### Target density of TiB2 (P6/mmm): scan over share of Ti replaced by Al

The density of TiB2 (P6/mmm) was to be brought to 3.294 g/cm³, within 0.070 g/cm³, by choice of the share of Ti replaced by Al. The runs used LDA in GPAW. Runs were possible only at the following settings: 0, 33.3, 66.7 and 100 %.

A first run at 33.3 % gave 4.235 g/cm³. The result exceeded the target, but a single run gave no direction. A second run at 0 % gave 4.700 g/cm³. This moved away from the target, so the search turned to the other side, at 100 %, which gave 3.252 g/cm³. The result fell within the tolerance, and no further runs were needed. Interpolation between the runs put the exact value of 3.294 g/cm³ at about 97.2 %.